Which of 10 films that contain magnesium has a work function of 3.693 eV, within 0.050 eV? To answer this, the work function is calculated for one candidate at a time with PBE in SIESTA.

Values of the mean nearest-neighbour distance, taken from earlier calculations, are shown for every candidate in the table.

\begin{tabular}{lrrr}
\hline
candidate & crystal structure & film & mean nearest-neighbour distance (Å) \\
\hline
MgZn2CdO4(010) & Amm2 & 12.0 Å & 1.98 \\
MgAlTlCu(001) & – & 7 Å, Tl at the surface & 2.68 \\
MgAl2Cu(001) & – & 7 Å, Al at the surface & 2.54 \\
Mg2ScCd(0001) & – & 7 Å, Mg at the surface & 3.07 \\
MgAu(110) & CsCl type & 11.5 Å & 2.84 \\
MgHgS2(110) & – & 11 Å, Hg at the surface & 2.63 \\
Mg15Zn2Ag3(0001) & – & 12 Å, Zn at the surface & 3.01 \\
MgScZnPt(110) & – & 9 Å, Mg at the surface & 2.74 \\
Li2Mg15Ag3(0001) & – & 12 Å, Li at the surface & 3.03 \\
BaCaMg4(10-10) & – & 11 Å, Ba at the surface & 3.22 \\
\hline
\end{tabular}

For films that contain magnesium, earlier results indicate that the work function is mostly smaller where the mean nearest-neighbour distance is larger. This trend guides the choice.

1. The search starts with MgHgS2(110), whose work function is found to be 4.623 eV.
2. Because the last result is too high, Mg15Zn2Ag3(0001) is chosen next for its larger mean nearest-neighbour distance, 3.01 Å. It yields 3.402 eV.
3. The last two results, on a straight line, point to a mean nearest-neighbour distance near 2.92 Å. Among the candidates not yet calculated, MgAu(110) (2.84 Å) lies nearest and gives 3.727 eV.

In total three runs were needed to find the crystal that was looked for.